We seek the thickness of a film with (110) faces at which BaSe (rock salt) has an electron affinity of 1.460 eV, to within 0.030 eV, and determine it with r2SCAN calculations in VASP. The structures used here are not relaxed with the present method but had been relaxed earlier with PBE. For this question the available settings are 4.7, 9.4, 14.1 and 18.9 Å, and the answer must be drawn from among them.

We begin at 18.9 Å and obtain 2.055 eV. A value that is too high at the very edge of the range leaves only one side to search. Of the settings on that side, 14.1 Å comes next. It gives 1.979 eV.

The last step went the right way but not far enough, so the next run is made further on, at 4.7 Å. It gives 1.445 eV. The result meets the target of 1.460 eV within the tolerance, which ends the search after three runs.

For reference, the runs are gathered below in the sequence in which they were performed.

<table>
<tr><th>thickness (Å)</th><th>electron affinity (eV)</th></tr>
<tr><td>18.9</td><td>2.055</td></tr>
<tr><td>14.1</td><td>1.979</td></tr>
<tr><td>4.7</td><td>1.445</td></tr>
</table>